Screening crystals that contain arsenic for a target mean nearest-neighbour distance

This search covers 13 crystals that contain arsenic. The aim is a mean nearest-neighbour distance of 2.4481 Å, with a tolerance of 0.0300 Å, and the mean nearest-neighbour distance is computed with rev-vdW-DF2 in CP2K for one candidate at a time.

Below is the mean atomic mass of each candidate, which is available before any of the new calculations.

| candidate | structure | mean atomic mass (u) |
|---|---|---|
| B4AsN3 | P-43m | 20.0 |
| As2SeS2 | Cm | 58.6 |
| Al3SbAsP | Imm2 | 51.4 |
| WAsBr | Pm | 112.9 |
| TaAs | wurtzite | 127.9 |
| BAs | zinc blende | 42.9 |
| MoAs | I4_1md | 85.4 |
| BaLiAs | P-6m2 | 73.1 |
| NbGe2AsTe5 | P3m1 | 105.7 |
| In5Sb2As3 | Cm | 104.2 |
| GaIn2SbAs4 | I-4 | 90.1 |
| AlGaIn2As2P2 | Pm | 67.3 |
| GaAs | zinc blende | 72.3 |

For crystals that contain arsenic, previous results suggest that the mean atomic mass and the mean nearest-neighbour distance tend to rise together: a higher mean atomic mass mostly means a larger mean nearest-neighbour distance. The search makes use of this.

For the first candidate, BAs, the result is 2.0828 Å. Since the value is too low, we picked BaLiAs, which has a higher mean atomic mass of 73.1 u. The result is 2.9018 Å. A straight line through the last two results puts the target at a mean atomic mass of about 56.4 u. Of the remaining candidates, As2SeS2 (58.6 u) comes nearest, and it gives 2.4587 Å. This is within the tolerance, so this crystal is the one sought.